The target is a change in volume per atom of 1.53 %, with a tolerance of 0.08 %. We compute candidates from 10 palladium-doped crystals one after the other, using PBE in the unnamed plane-wave code.

Earlier calculations give the distance to the site's neighbours for every candidate, as the following table shows.

```
candidate	crystal structure	defect	mean distance to neighbours (Å)
Pt2Si3	P6_3/mmc	Pd-doped, cell of 30 atoms	2.5577
Ag	fcc	Pd-doped, cell of 27 atoms	2.9085
V3Co2NiSi3	P3m1	Pd-doped, cell of 36 atoms	2.4961
MnFe6Co	P4/mmm	Pd-doped, cell of 32 atoms	2.5461
MgBe8CdCu2	P-4m2	Pd-doped, cell of 48 atoms	2.6446
CaCoAgAs2	I-4m2	Pd-doped, cell of 30 atoms	2.7325
CoNiPt2Si4	Pm	Pd-doped, cell of 32 atoms	2.6221
LiAgO	P-42m	Pd-doped, cell of 24 atoms	2.0384
Cu6PtAs	Fm-3m	Pd-doped, cell of 32 atoms	2.6488
LuInAu2	Heusler	Pd-doped, cell of 32 atoms	2.9684
```

Among palladium-doped crystals, a larger distance to the site's neighbours has mostly gone together with a smaller change in volume per atom in earlier results, and the search makes use of this.

The search opens with Pd-doped Pt2Si3. Its change in volume per atom is −0.08 %. The result lies below the target. We move to a smaller distance to the site's neighbours and choose Pd-doped LiAgO (2.0384 Å), which yields 1.76 %. Since the result is too high, we go to a larger distance to the site's neighbours: Pd-doped V3Co2NiSi3, at 2.4961 Å, gives 1.53 %. With its value inside the tolerance around the target of 1.53 %, this crystal completes the search after three runs.